## The biaxial strain in the (100) plane that gives WSeS (Cm) a chosen density

The task is to find the biaxial strain in the (100) plane that brings the density of WSeS (Cm) to 8.543 g/cm³, within 0.020 g/cm³. Each run uses PBE+D3(BJ) in VASP 6.6.1. Only the settings -1.6, -0.8, 0, +0.8 and +1.6 % are available for this search.

The first run, at 0 %, gives 8.757 g/cm³. So far the result is too high, and stretching a crystal usually lowers its density. The next run therefore uses +1.6 % and yields 8.532 g/cm³.

With this result inside the tolerance, the search concludes after two runs. Between the runs, interpolation gives about +1.522 % for exactly 8.543 g/cm³.